Target: a band gap of 0.768 eV for MgGeO2 (Amm2), within 0.010 eV. The setting to vary is the pressure. All runs use PBEsol in Quantum ESPRESSO. Only 0, 5, 10 and 15 GPa can be used. Other settings are not available for runs.

The search starts at 0 GPa. The result is 0.986 eV. The first run used the setting at one end of the range. Its value was too high. Only settings on one side remain. The next run uses 5 GPa. It gives 0.883 eV.

The last two runs suggest, on a straight line, a setting of about 10.6 GPa. The nearest available one is 10 GPa. At 10 GPa, the value is 0.817 eV. A linear estimate from the last two runs points to about 13.7 GPa. The closest setting that can be used is 15 GPa. The result there is 0.764 eV. This is within the tolerance. The search ends.